So here's the problem: of 9 films with (11-20) faces, which one has an ionisation energy of 5.63 eV, to within 0.05 eV? We'll compute the ionisation energy one candidate at a time, with r2SCAN in the unnamed code.

From earlier calculations, we already know the band gap of each candidate:

| candidate | crystal structure | film | band gap (eV) |
|---|---|---|---|
| Ga2BSbAs2(11-20) | P3m1 | 3.9 Å | 1.6 |
| Ge3Sn(11-20) | P3m1 | 4.2 Å, H-capped | 2.8 |
| Al2O3(11-20) | R3m | 9.0 Å | 4.1 |
| GdScO3(11-20) | – | 7 Å, Sc at the surface | 3.2 |
| MgZnSeS(11-20) | P3m1 | 6.0 Å | 3.3 |
| SnGeSiC(11-20) | R3m | 3.8 Å | 1.1 |
| InP(11-20) | wurtzite | 8.4 Å | 1.9 |
| ZnGeN2(11-20) | R3m | 6.4 Å | 1.0 |
| Al2SbP(11-20) | P3m1 | 18.4 Å | 1.0 |

We can lean on what is known for films with (11-20) faces. There, those with a larger band gap have mostly shown a higher ionisation energy, and this guides the choice.

1. For the first run we take Ga2BSbAs2(11-20) and get 5.36 eV.
2. The value is below the target, so we move to InP(11-20), with its larger band gap of 1.9 eV. It gives 5.61 eV.

This result falls within the tolerance, which makes this crystal the one being looked for.